Goal: find among 10 crystals that contain molybdenum one with a Young's modulus of 148.4 GPa within 10.0 GPa. Candidates are calculated one after another using PET-OMat-S in UPET. The formation energy of each candidate is known from earlier calculations. The table below lists them.

```
candidate             formation energy (eV/atom)
CrMoAs4 (P2/m)                            -0.048
NbW2MoSi8 (Cmmm)                          -0.400
Ta5MoN6 (P-6m2)                           -1.051
CoNi2Mo2Si4 (P3m1)                        -0.090
CoPtMo2 (I4/mmm)                          -0.141
TiAl4Mo (P2/m)                            -0.306
TiMo3 (Cmmm)                              -0.064
CrAlMo4N6 (R3)                            -0.500
Ta4NbMo3C6 (Pm)                           -0.406
Ti2CrAl12Mo (P4/mmm)                      -0.313
```

For crystals that contain molybdenum, earlier results link formation energy and Young's modulus. A higher formation energy mostly means a lower Young's modulus. The next candidate is chosen on that basis. The search starts with TiAl4Mo, which gives 163.1 GPa. That is too high. Next comes a crystal with a higher formation energy: CoPtMo2, at -0.141 eV/atom. It gives 293.0 GPa. The rule of thumb fails for CoPtMo2. Other factors besides the formation energy matter. The search continues. Since the value is too high, the next candidate should have a higher formation energy. CrMoAs4 (-0.048 eV/atom) is chosen and gives 154.1 GPa. The target was 148.4 GPa. This crystal meets it. No further candidates are needed.